## Screening crystals that contain selenium by effective hole mass

Which of 12 crystals that contain selenium has an effective hole mass of 0.117 mₑ, within 0.020 mₑ? We calculate the effective hole mass one candidate at a time with LDA in CP2K. For each candidate, the table gives the minimum direct gap known from earlier calculations.

| candidate | structure | minimum direct gap (eV) |
|---|---|---|
| Cd6SeS5 | P3m1 | 0.6 |
| Mg2SeS | Cm | 2.6 |
| GaSe | P-6m2 | 0.7 |
| Cd5Se4S | R3m | 0.4 |
| Mo3Se2S4 | Cm | 1.3 |
| Mg6ZnGeSe8 | C2/m | 1.3 |
| AlGa2InSe6 | Cm | 1.0 |
| Mg3Cd5Te6Se2 | R3m | 0.6 |
| Mg2Zn2CdSe5 | I-4m2 | 1.3 |
| VBiSe4 | P2_1/m | 0.7 |
| CaZnSeS | R3m | 1.6 |
| Zn4Te3Se | P-43m | 1.1 |

For crystals that contain selenium, earlier results link a larger minimum direct gap mostly to a larger effective hole mass. We pick candidates with this in mind. A first calculation for AlGa2InSe6 yields 0.800 mₑ. The value lies above the target, so the next candidate has a smaller minimum direct gap: Cd5Se4S at 0.4 eV, giving 0.122 mₑ. This meets the target 0.117 mₑ, so this crystal is the one we look for. The search ends after two runs.